Which of 9 films with (11-20) faces has an ionisation energy of 5.075 eV, within 0.100 eV? Candidates are calculated one at a time with HSE06 in VASP 6.6.1. For the structures, a prior r2SCAN relaxation was used.

Previous calculations give these band gaps for the candidates.

| candidate | crystal structure | film | band gap (eV) |
|---|---|---|---|
| Sn3TeSeS(11-20) | P3m1 | 4.2 Å | 1.66 |
| GaIn2Sb2As(11-20) | P3m1 | 8.8 Å | 1.35 |
| CdS(11-20) | wurtzite | 10.3 Å | 2.76 |
| AlP(11-20) | NiAs type | 7.2 Å | 0.31 |
| ZnMoN2(11-20) | P6_3/mmc | 7.2 Å | 0.73 |
| NaSbO3(11-20) | R-3 | 10.7 Å | 3.82 |
| ScAl3N4(11-20) | P3m1 | 6.4 Å | 3.67 |
| LiSbO3(11-20) | R-3 | 5.2 Å | 3.64 |
| LaCuO2(11-20) | R-3m | 9.6 Å | 3.25 |

Among films with (11-20) faces, a larger band gap has mostly gone with a higher ionisation energy in earlier results, so the choice is made with that in mind.

Starting with LiSbO3(11-20), the result is 8.190 eV. With the value too high, ZnMoN2(11-20) comes next for its smaller band gap of 0.73 eV, and it gives 4.233 eV. The linear estimate from the last two results is a band gap of about 1.35 eV. Of the crystals left, GaIn2Sb2As(11-20), at 1.35 eV, is nearest, and it gives 5.053 eV. This is the crystal we were looking for, so the search stops here.